The task is to find, among 10 cadmium-doped crystals, a crystal with a change in volume per atom of 0.616 %, give or take 0.070 %. We compute the candidates one by one with r2SCAN in the unnamed code. Earlier calculations give the distance to the site's neighbours of each candidate. They are listed below.

| candidate | crystal structure | defect | mean distance to neighbours (Å) |
|---|---|---|---|
| Mo | bcc | Cd-doped, cell of 32 atoms | 2.8104 |
| Sc2AlSi2 | P4/mbm | Cd-doped, cell of 30 atoms | 2.6871 |
| Cu3N | ReO3 type | Cd-doped, cell of 32 atoms | 2.6400 |
| SiC | P6_3mc | Cd-doped, cell of 48 atoms | 2.1629 |
| Nb2GaC | P6_3/mmc | Cd-doped, cell of 32 atoms | 3.0242 |
| Sc3InN | Pm-3m | Cd-doped, cell of 35 atoms | 3.1406 |
| ThIr | Cmcm | Cd-doped, cell of 24 atoms | 3.1324 |
| CuBC4N4 | P-43m | Cd-doped, cell of 40 atoms | 2.1643 |
| YCuO2 | R-3m | Cd-doped, cell of 28 atoms | 2.1958 |
| ZrO2 | P2_1/c | Cd-doped, cell of 24 atoms | 2.2822 |

We use a trend from earlier results for cadmium-doped crystals: where the distance to the site's neighbours is larger, the change in volume per atom is mostly smaller.

The search begins with Cd-doped Sc3InN. The result is -0.036 %.

Since the result is too low, the next candidate has a smaller distance to the site's neighbours: Cd-doped Mo, at 2.8104 Å, giving 0.595 %.

That is the crystal we were after. The search ends.